Which biaxial strain in the (100) plane brings the strain normal to the plane of SiGe7 (Pmm2) to 1.1 %? We accept results within 0.2 %. Each run is done with UPET at the PET-MAD-S 1.6 level. Runs are only possible at -3, -1.5, +1.5 and +3 %.

We start at −3 %. The result is 2.0 %.
So far the result is too high. From physics, a crystal that is stretched in a plane usually gets thinner across it. The next setting is chosen on the side this points to. +1.5 % gives −0.8 %.
A straight line through the last two runs reaches the target at about −1.6 %. The nearest available setting is −1.5 %, which gives 1.0 %.
That is close enough to 1.1 %. We stop after three runs.